To settle which pressure yields a shear modulus of 217.79 GPa for HfB2 (P6/mmm), within 1.00 GPa, a series of PET-OMAD-S calculations was run in UPET. Runs are available at 0, 2.5, 5 and 10 GPa and at no other settings.

The first run, at 0 GPa, gives 207.81 GPa.

Since the opening run was already at an extreme setting and fell short, the search could only move in one direction from there. It turned next to 2.5 GPa, which yields 212.21 GPa.

On a linear estimate, the target lies at about 5.7 GPa. The nearest setting that can be used is 5 GPa, and it gives 217.25 GPa.

That falls inside the tolerance, which brings the search to a close.